Which biaxial strain in the (10-10) plane gives Zr3N2 (R-3c) a mean nearest-neighbour distance of 2.268 Å, within 0.002 Å, is determined here by calculations with r2SCAN in VASP 6.6.1. Runs could be performed at -1.5, -1, -0.5 and 0 % and at no other settings.

A first calculation at -1.5 % gives 2.234 Å. Here the value was too low, and stretching a crystal usually moves its atoms apart. The next setting chosen on that basis was -0.5 %, giving 2.256 Å. The last two runs, joined by a straight line, point to about +0.05 %. The closest available setting, 0 %, gives 2.268 Å. That result is within the tolerance, and no further runs were needed.